### The search for a specified longitudinal speed of sound among crystals that contain indium

Using PET-OMAD-S in UPET, we calculate the longitudinal speed of sound of one candidate after another from 10 crystals that contain indium until one comes within 0.20 km/s of 3.29 km/s.

The candidates, with their known mean atomic mass, are listed in the following table.

```
candidate	structure	mean atomic mass (u)
Al3InSb3As	Pm	79.5
Sc4AlInN6	Pmmm	33.8
GaInS3	R32	56.1
GaIn4BP6	Cm	60.5
Li2In4Bi2Se3S	C2	96.7
InAu2Pd	P3m1	153.8
GaIn3Te3Se	Cm	109.5
In3AsP2	Cmc2_1	80.2
Sc4AlInN6	C2/m	33.8
GaInAsN	R3m	68.4
```

For crystals that contain indium, previous results indicate that the longitudinal speed of sound is mostly lower where the mean atomic mass is higher. The search makes use of this when choosing the next crystal.

The search begins with GaInAsN, for which the calculation gives 3.97 km/s. That is too high, so the next candidate is a crystal with a higher mean atomic mass: In3AsP2, whose mean atomic mass is 80.2 u. It gives 4.40 km/s. Contrary to the rule of thumb, In3AsP2 takes us further from the target. Clearly mean atomic mass is not the only factor, and we continue. As the result lies above the target, the next choice is GaIn3Te3Se, with a higher mean atomic mass of 109.5 u. It gives 3.23 km/s. This crystal meets the requirement, and the search is complete.